# Searching among crystals that contain calcium for a wanted formation energy

The question here was which of the 9 crystals that contain calcium reaches a formation energy of -1.272 eV/atom to within 0.090 eV/atom. I used MACE-MPA-0 in MACE 0.3.16 and calculated the candidates one after the other. The following table shows the volume per atom of the candidates, as known from earlier calculations.

| candidate | volume per atom (Å³) |
|---|---|
| Ca8ZnSnO10 (R-3m) | 13.972 |
| CaAlCd (P-62m) | 24.215 |
| Ca2Zn5O7 (R3m) | 13.978 |
| CaPdS2O (Cmcm) | 17.732 |
| Ca2Ti2SO5 (Fmm2) | 14.421 |
| CaTi3O6 (P4/mmm) | 11.659 |
| CaCu2GeSe2S2 (C2) | 22.445 |
| Ca8Bi3AsO2 (Amm2) | 26.476 |
| CaLi2Ta2O7 (I4/mmm) | 12.176 |

Since earlier results for crystals that contain calcium show that a larger volume per atom mostly means a higher formation energy, I used the volume per atom to decide where to look next.

The first candidate I calculated was CaCu2GeSe2S2, and its formation energy came out as -0.691 eV/atom.

Since the result was above the target, I moved to a smaller volume per atom and tried Ca2Ti2SO5 (14.421 Å³), which gave -2.995 eV/atom.

This was too low, so I chose a crystal with a larger volume per atom next: CaPdS2O, whose volume per atom is 17.732 Å³. It gave -1.069 eV/atom.

In the end, the search gave no crystal in the range I needed. My results and the search rule placed the wanted volume per atom between 14.421 Å³ and 17.732 Å³, and none of the candidates still open to me has a value there. The nearest result I obtained belongs to CaPdS2O, with -1.069 eV/atom.